For Y2O3 (P-3m1), we look for the biaxial strain in the (0001) plane that brings the band gap to 3.99 eV, within 0.01 eV. The runs are done with PBEsol in FLEUR. Before these calculations, all structures were relaxed with a different method, r2SCAN. Runs can only be done at 0, +0.8, +1.6 and +2.4 %. Nothing in between is available.

At +0.8 %, the first calculation yields 4.04 eV. Too high so far, and one run alone gives no direction. At 0 %, the second run yields 4.10 eV. The linear estimate from the last two runs puts the target near +1.47 %. We run at +1.6 %, the closest setting, and obtain 3.99 eV. That is close enough to the target of 3.99 eV, so the search stops here after three runs.

For reference, the runs are collected here in the order in which they were carried out.

```
strain (%)	band gap (eV)
0.8	4.04
0	4.10
1.6	3.99
```